We are looking for a shear modulus of 8 GPa, within 1 GPa, among 11 crystals that contain lead. The shear modulus is calculated for one crystal at a time, with PET-OMAD-S in UPET. Earlier calculations give the mean nearest-neighbour distance for each candidate, as listed here.

```
candidate	mean nearest-neighbour distance (Å)
Na8Mg3InPb4 (P-6m2)	3.1431
Ba3PbF8 (Pm-3m)	2.6083
Pb3SeS2 (Cmcm)	2.9369
Si3Ge4Pb (P-43m)	2.4550
BaPb3Se4 (Pm-3m)	3.1174
Ge9Pb (Cm)	2.4809
Si3Ge3PbC (Pmm2)	2.1840
CaPb3Se2S2 (R-3m)	2.9495
K4PbTe3 (I4/mcm)	3.2532
Sr4Hf4Pb4BiAs (P1)	2.8956
CaMo2PbO8 (I-4)	1.9028
```

This trend holds for crystals that contain lead in earlier results: a larger mean nearest-neighbour distance mostly comes with a lower shear modulus. It helps us decide which candidate to try. The first candidate is Ba3PbF8. Its shear modulus comes out as 19 GPa. That's above the target. Next is BaPb3Se4, whose mean nearest-neighbour distance is larger at 3.1174 Å, and it gives 21 GPa. This time the rule of thumb failed: BaPb3Se4 took us further from the target. The mean nearest-neighbour distance alone does not decide the outcome. Since the result exceeds the target, the next candidate has a larger mean nearest-neighbour distance. This is K4PbTe3 (3.2532 Å), which gives 8 GPa. The result is close enough, so the search can stop here with this crystal.